In this exercise we ask at which share of Si replaced by Sn the lattice parameter c of Si5Ge4C (Imm2) reaches 5.5150 Å, within 0.0300 Å. We answer it with PBEsol calculations in the unnamed plane-wave code. The available settings are limited to 0, 40, 60, 80 and 100 %.

At 0 %, the first calculation gives 5.2705 Å. We began at one end of the range and got a value below the target. The search can only continue in one direction now. Trying 60 % gives 5.6100 Å. Drawing a straight line through the last two points, we expect the target near 43 %. We run the closest setting, 40 %, and get 5.5170 Å. That is close enough to the target of 5.5150 Å, and we can stop.